Calculations with r2SCAN in VASP were run one candidate at a time to find which of 10 films that contain sulfur had an electron affinity of 4.7 eV, within 0.1 eV. The table below gives the band gap for each candidate, taken from calculations made earlier.

| candidate | crystal structure | film | band gap (eV) |
|---|---|---|---|
| MgS2(11-20) | R-3m | 5.9 Å | 1.4 |
| Zr2HfS6(0001) | P-3m1 | 8.7 Å | 1.0 |
| Pb2SeS(100) | P4/nmm | 4.2 Å | 1.9 |
| Zn3Se2S(100) | Cmc2_1 | 17.6 Å | 2.5 |
| BaTeS2(100) | P-42_1m | 14.4 Å | 1.5 |
| SnPb4Te2S3(010) | I4mm | 12.5 Å | 0.6 |
| In3BiS6(010) | P2_1/m | 7.7 Å | 1.6 |
| ZnHgS2(10-10) | P6_3mc | 6.8 Å | 1.3 |
| CuAgS(010) | Pnma | 4.0 Å | 2.6 |
| PbSO3(010) | P2_1/m | 5.3 Å | 3.8 |

Among films that contain sulfur, earlier results indicated that the electron affinity was mostly smaller where the band gap was larger. The search was guided by this.

The search began with Zn3Se2S(100). Its electron affinity was calculated as 3.6 eV. With the result too low, we chose Zr2HfS6(0001), whose band gap of 1.0 eV was smaller. Its calculation gave 4.7 eV. This was the crystal in question, found after two runs.